Calculations with rev-vdW-DF2 in VASP 6.6.1 tell us at which biaxial strain in the (0001) plane the minimum direct gap of WS2 (R3m) equals 1.695 eV within 0.030 eV. Only the settings -2.4, -1.2, 0, +1.2 and +2.4 % are available for a run, and the search stays within them.

At -1.2 %, the first calculation yields 2.052 eV.

This is too high, and a single run does not show which way to go. A second run at -2.4 % gives 2.244 eV.

A linear estimate gives about +1.0 %. Since +1.2 % is the nearest available setting, we run it and get 1.715 eV.

That is close enough to the target of 1.695 eV, and the search ends here.